The effective electron mass of W2SeS3 (single layer) should come to 0.547 mₑ, within 0.005 mₑ. Calculations in tblite 0.8.0 with GFN1-xTB show at which share of W replaced by Mo this happens. Runs are possible only at 0, 25, 50, 75 and 100 %.

The first run, at 0 %, gives 0.413 mₑ. The first run sits at an end of the available range, and its value is too low. This leaves settings on one side only. The next run uses 50 % and gives 0.510 mₑ. A straight line through the last two runs reaches the target near 69 %. The nearest available setting is 75 %, which gives 0.535 mₑ. The step moves toward the target but stops short, so we go further, to 100 %, and obtain 0.547 mₑ. This lies within the tolerance, so the search ends after four runs.